For 11 crystals of space group I-4m2 that contain phosphorus, the task is to find one whose transverse speed of sound equals 2.7 km/s within 0.1 km/s, by calculating the transverse speed of sound of single candidates in VASP 6.6.1 with PBEsol. The mean nearest-neighbour distance of each candidate is known from earlier calculations and is listed below.

```
candidate   mean nearest-neighbour distance (Å)
AlGa2SbP2                                 2.427
Ga2InP3                                   2.394
AlGa2Sb2P                                 2.531
Al8Sb4As3P                                2.507
Al8Sb4AsP3                                2.476
AlB2PN2                                   1.766
Ga2CuPS2                                  2.298
Al3PN2                                    2.000
Ga3SbP2                                   2.423
Al2InAs2P                                 2.457
Al3AsP2                                   2.389
```

In earlier results for crystals of space group I-4m2 that contain phosphorus, the mean nearest-neighbour distance and the transverse speed of sound mostly move in opposite directions: a larger mean nearest-neighbour distance goes with a lower transverse speed of sound. This trend is used in selecting the next candidate. The search begins with Al8Sb4As3P, giving 2.9 km/s. To bring the value down, the search moved to a larger mean nearest-neighbour distance: AlGa2Sb2P, with 2.531 Å, gave 2.7 km/s. The value falls within the tolerance, so the search was stopped at this crystal.